The question is which of these 12 crystals that contain aluminium has a minimum direct gap of 0.546 eV, within 0.090 eV. The minimum direct gap is calculated with PBE+D3 in VASP 6.6.1, one candidate at a time. The mean nearest-neighbour distance of each candidate is already known from earlier calculations:

\begin{tabular}{lr}
\hline
candidate & mean nearest-neighbour distance (Å) \\
\hline
Al3Ga2InP6 (P31m) & 2.3831 \\
AlN (rock salt) & 2.0232 \\
GaAlAs2 (P-4m2) & 2.4675 \\
GaAlN2 (P-4m2) & 1.9122 \\
AlInAs2 (R3m) & 2.5107 \\
GaAlP2 (P-4m2) & 2.3686 \\
InAlSb2 (P-4m2) & 2.7322 \\
Al3Ga2InN6 (P31m) & 1.9277 \\
AlIn2SbP2 (Imm2) & 2.5404 \\
Al2SbP (P-4m2) & 2.4789 \\
Al3InAs4 (P-43m) & 2.4959 \\
GaAlP2 (Pmc2\_1) & 2.3661 \\
\hline
\end{tabular}

In earlier results for crystals that contain aluminium, the mean nearest-neighbour distance and the minimum direct gap mostly move in opposite directions. A larger mean nearest-neighbour distance therefore points to a smaller minimum direct gap, and that guides the choice.

Starting with AlIn2SbP2, the calculated minimum direct gap is 0.266 eV. To bring the value up, the next candidate has a smaller mean nearest-neighbour distance: Al3InAs4 (2.4959 Å). The result is 1.288 eV. The result is above the target, so I moved to a crystal with a larger mean nearest-neighbour distance, namely AlInAs2 at 2.5107 Å. It gives 0.478 eV. That is within the tolerance, so this crystal is the one being looked for.